Calculations with PBE in Quantum ESPRESSO were run to find the pressure that brings the mean nearest-neighbour distance of Cu2SeS (P3m1) to 2.23 Å, within 0.01 Å. Calculations can only be run at 0, 5, 10, 15 and 20 GPa.

Starting at 0 GPa, the calculation yields 2.30 Å. It is known that pressure usually brings the atoms closer together. As the current value is too high, the next setting is 5 GPa, and it gives 2.26 Å. According to a straight line through the last two runs, about 8.7 GPa should meet the target. The run at 10 GPa, the closest setting, gives 2.23 Å. With this, the search is complete after three runs.